This search looks for the biaxial strain in the (001) plane at which the density of Sc3AlIn3N7 (Cm) hits 6.02 g/cm³ to within 0.01 g/cm³, using r2SCAN as implemented in VASP. The setup allows runs at 0, +1, +2 and +3 % and at nothing in between.

At 0 % the result is 6.20 g/cm³.

The value so far is too high. Since stretching a crystal usually lowers its density, the next setting to try is +2 %, which gives 6.02 g/cm³.

The result lies within the tolerance, and we stop the search at this point.